### A search among crystals of space group Pbcm for a given band gap: progress report

Among 9 crystals of space group Pbcm, we want one with a band gap of 4.49 eV, accepting a deviation of up to 0.20 eV. The candidates are run one by one with r2SCAN in VASP.

Below are the values of volume per atom for all candidates, as obtained in earlier calculations.

| candidate | volume per atom (Å³) |
|---|---|
| CsCSN | 26.904 |
| KTeCN | 25.860 |
| AlAg | 16.333 |
| FeGePb | 18.954 |
| RbAsO2 | 19.852 |
| KCSN | 20.883 |
| CsAsO2 | 22.645 |
| BiOF | 14.717 |
| KSeCN | 22.599 |

Among crystals of space group Pbcm, a larger volume per atom has mostly gone together with a larger band gap in earlier results. That trend helps decide which candidate to try next.

The search begins with KSeCN, with a band gap of 4.05 eV.

This falls short of the target. A candidate with a larger volume per atom is needed, and CsAsO2, with a volume per atom of 22.645 Å³, gives 4.23 eV.

That is too low, so the next candidate should have a larger volume per atom. We chose KTeCN, whose volume per atom is 25.860 Å³, and it gives 3.17 eV.

For KTeCN the value went the wrong way, which shows that the volume per atom alone does not decide the outcome. Since the value is too low, we picked CsCSN, which has a larger volume per atom of 26.904 Å³. The result is 4.54 eV.

With this value inside the tolerance, the search is complete and this crystal is the answer.